# Search over biaxial strain in the (001) plane for a set density of Zn2SiO4 (I-42d)

The question is which biaxial strain in the (001) plane brings the density of Zn2SiO4 (I-42d) to 4.43 g/cm³, within 0.01 g/cm³. Calculations with PET-OMat-S in UPET answer it. The set of possible settings is limited to -1.5, -0.75, 0, +0.75 and +1.5 %.

First setting: −1.5 %. Result: 4.52 g/cm³. So far the result is too high. Since stretching a crystal usually lowers its density, the next setting is −0.75 %. It gave 4.50 g/cm³. Fitting a straight line to the last two points puts the target at about +1.88 %. The run at +1.5 %, the nearest option, gives 4.43 g/cm³. The value falls inside the tolerance. The search took three runs in all.